### Finding the biaxial strain in the (0001) plane at which Bi2Te2S (R-3m) reaches a target volume per atom

Here the biaxial strain in the (0001) plane is varied until the calculated volume per atom of Bi2Te2S (R-3m) lies within 0.030 Å³ of 30.653 Å³. All runs use PBE+D3(BJ) in GPAW 26.7.0. The available settings are -0.8, 0, +0.8 and +1.6 %, and runs at any other setting are not possible.

The search begins at 0 %, where the calculation gives 30.460 Å³.

The latest result is too low. The next setting is taken from the side indicated by the fact that stretching a crystal usually gives it more volume, so the search proceeds to +0.8 %, where the value is 30.654 Å³.

This meets the target of 30.653 Å³: at +0.8 % the value is 30.654 Å³, after two runs in total.

The runs, when interpolated, put the setting for exactly 30.653 Å³ at roughly +0.796 %.